We want to find the pressure at which Al2In4Sb3N3 (P3m1) has a density of 6.22 g/cm³, give or take 0.01 g/cm³. To find it, we run rev-vdW-DF2 in VASP 6.6.1. The set of possible runs is limited to 0, 0.5, 1 and 1.5 GPa.

So first we try 0 GPa. That gives 6.10 g/cm³. The current value is too low. It is known that pressure raises the density. Following that, the next setting is 0.5 GPa, with a result of 6.16 g/cm³. A linear estimate from the last two points puts the target near 1.00 GPa. So we go to 1 GPa, the closest available setting, and get 6.22 g/cm³. That is within the tolerance, so the search ends here, after three runs.